The aim of this numerical experiment is to find the strain along [111] under uniaxial stress at which the mean nearest-neighbour distance of TiN (rock salt) reaches 2.1234 Å, within 0.0007 Å, using r2SCAN calculations in the unnamed plane-wave code. Only the settings -2, -1, 0, +1 and +2 % are admissible in the runs, which means that the search proceeds over these values alone.

At -1 %, the starting point of the search, the result is 2.1128 Å. As the current result is too low and stretching a crystal usually moves its atoms apart, the search continues on the side this indicates, with +1 %. That run gives 2.1199 Å.

From a straight line through the last two points, the target should lie at about +2.0 %. The closest setting that can be used is +2 %, which yields 2.1238 Å. That is close enough to the target, so the search stops at this point, having taken three runs.